Target: an elastic constant C11 of 137.4 GPa within 8.0 GPa, among 10 elemental crystals. Each candidate is calculated in turn with PET-OMat-S in UPET. Earlier calculations provide the mean nearest-neighbour distance of every candidate, listed below.

| candidate | structure | mean nearest-neighbour distance (Å) |
|---|---|---|
| Ca | I4/mmm | 3.7963 |
| Au | fcc | 2.9384 |
| Cu | fcc | 2.5541 |
| Zr | hcp | 3.1822 |
| In | I4/mmm | 3.3441 |
| Fe | bcc | 2.4547 |
| Mg | R-3m | 3.1698 |
| Nb | bcc | 2.8749 |
| Ta | P6/mmm | 2.7151 |
| Co | Fd-3m | 2.4273 |

Among elemental crystals, those with a larger mean nearest-neighbour distance have mostly had a lower elastic constant C11 in earlier results, and the choice of candidates follows this.

The first candidate is Ta, with an elastic constant C11 of 296.8 GPa.

The result is too high, so In follows, with a larger mean nearest-neighbour distance of 3.3441 Å. It yields 55.1 GPa.

A linear estimate from the last two results places the target near a mean nearest-neighbour distance of 3.1299 Å. The closest remaining candidate is Mg, at 3.1698 Å, giving 55.2 GPa.

This is too low, so a crystal with a smaller mean nearest-neighbour distance comes next: Nb, with 2.8749 Å. It gives 219.5 GPa.

A straight line through the last two points calls for a mean nearest-neighbour distance of about 3.0223 Å. Au, whose mean nearest-neighbour distance is 2.9384 Å, comes nearest and gives 132.7 GPa.

This crystal meets the target 137.4 GPa within the tolerance and ends the search after five runs.